This section describes a search for the biaxial strain in the (001) plane that brings the volume per atom of YNiSb (half-Heusler) to 21.0 Å³, with a tolerance of 0.1 Å³. All runs use PBEsol in Quantum ESPRESSO. Calculations can be performed only at 0, +1.2, +2.4 and +3.6 %.

The initial setting is 0 %, for which the calculation gives 20.5 Å³.

So far the result is too low. It is known that stretching a crystal usually gives it more volume. The search is therefore moved to +2.4 %, and 21.3 Å³ is obtained.

The last two runs are joined by a straight line, which meets the target at roughly +1.5 %. A run at +1.2 %, the nearest available setting, yields 20.9 Å³.

This result is accepted as within the tolerance, and the search is concluded.